## Matching a wanted maximum zone-centre phonon frequency without LO shift among crystals of space group Imm2

We look for a crystal among 12 crystals of space group Imm2 with a maximum zone-centre phonon frequency without LO shift of 429.45 cm⁻¹, to within 20.00 cm⁻¹. Each run covers one candidate, with PET-OMat-S in UPET.

The volume per atom of each candidate is known from earlier calculations:

| candidate | volume per atom (Å³) |
|---|---|
| VMoN2 | 9.4 |
| VWN2 | 9.5 |
| Ga3SbPN | 20.0 |
| V4Ni4N | 11.4 |
| Ge9Sn | 25.1 |
| SnPb2TeS2 | 29.3 |
| Al2InSbAs2 | 27.5 |
| Hf2WSiO8 | 11.4 |
| Si4GeSn5 | 28.2 |
| VNiPt | 13.1 |
| CrOsW2O12 | 13.9 |
| AlGaInP3 | 22.6 |

For crystals of space group Imm2, earlier results link a larger volume per atom mostly to a lower maximum zone-centre phonon frequency without LO shift. The next candidate is chosen accordingly.

The first candidate is Si4GeSn5, with a maximum zone-centre phonon frequency without LO shift of 358.76 cm⁻¹.

Below target. The next candidate, Ge9Sn, has a smaller volume per atom of 25.1 Å³ and gives 270.17 cm⁻¹.

Ge9Sn goes against the expected trend and lands further from the target, so more than volume per atom matters here. The search continues. Since the value is too low, we pick Ga3SbPN, whose volume per atom is smaller at 20.0 Å³. The result is 416.08 cm⁻¹.

The target of 429.45 cm⁻¹ is met, and the search ends with this crystal.